# Searching among crystals that contain phosphorus for a wanted Debye temperature

The question here was which of the 13 crystals that contain phosphorus reaches a Debye temperature of 456.8 K to within 20.0 K. I used GFN1-xTB in tblite and calculated the candidates one after the other. The following table shows the mean nearest-neighbour distance of the candidates, as known from earlier calculations.

| candidate | structure | mean nearest-neighbour distance (Å) |
|---|---|---|
| Al5GaP6 | P31m | 2.404 |
| B4SbP3 | Amm2 | 2.002 |
| Al6GaBP8 | P1 | 2.301 |
| AlGa4InAs5P | Cm | 2.444 |
| Al2Ga2SbP3 | Amm2 | 2.420 |
| Ga2In3AsP4 | R3m | 2.497 |
| AlIn2AsP2 | I-4m2 | 2.489 |
| B2AsP | P-4m2 | 2.004 |
| Ga5In3P8 | P3m1 | 2.460 |
| Al3In2P5 | R3m | 2.427 |
| GaIn2P3 | P3m1 | 2.495 |
| InB3P4 | I-42m | 2.091 |
| In6SbAs2P3 | P31m | 2.606 |

My choice was guided by a trend in earlier results for crystals that contain phosphorus: those with a larger mean nearest-neighbour distance mostly have a lower Debye temperature. For Al6GaBP8, the first candidate, I got a Debye temperature of 479.2 K. Because the result was too high, I looked for a larger mean nearest-neighbour distance and chose Al5GaP6 at 2.404 Å. I got 458.4 K. I took this crystal as the answer, having made two runs.